Search over strain along [001] under uniaxial stress for a chosen uniaxial stress of YSc4N5 (I4/mmm)

The question is which strain along [001] under uniaxial stress brings the uniaxial stress of YSc4N5 (I4/mmm) to 3.6 GPa, within 0.4 GPa. Each run uses PBEsol in VASP. Only the settings -1, -0.5, +0.5 and +1 % are available for runs.

The search starts at +0.5 % and gets 1.8 GPa.

So far the result is too low, and more stretching needs more tensile stress. The search therefore moves to +1 %: 3.4 GPa.

That meets the target of 3.6 GPa within tolerance. The search stops here, after two runs.